Out of 12 crystals of space group P3m1, one is sought whose mean nearest-neighbour distance equals 1.9314 Å within 0.0200 Å. The mean nearest-neighbour distance is computed candidate by candidate with PET-OMAD-S+D3(BJ) in UPET 0.3.1. The mean atomic mass of each candidate needs no new calculation. It is given in the table below.

| candidate | mean atomic mass (u) |
|---|---|
| AlGaIn4P6 | 61.8 |
| Al2GaInN4 | 36.8 |
| In2SbAs | 106.6 |
| GaAlAs2 | 61.6 |
| GaAlN2 | 31.2 |
| GaAlP2 | 39.7 |
| SiSnC2 | 42.7 |
| Cd4Hg2SeS5 | 90.8 |
| SrGaGeH | 57.7 |
| Al3In5P4N4 | 52.2 |
| ZrPbN2 | 81.6 |
| GaIn3As4 | 89.2 |

Earlier work on crystals of space group P3m1 links the mean atomic mass to the mean nearest-neighbour distance. Where the mean atomic mass is higher, the mean nearest-neighbour distance is mostly larger as well. This guides the selection.

In2SbAs is calculated first. The result is 2.6587 Å. This result is too high. A crystal with a lower mean atomic mass is taken next. This is Al2GaInN4, with a mean atomic mass of 36.8 u, and it gives 1.9191 Å. This is the crystal that was looked for. No further candidate needs to be examined.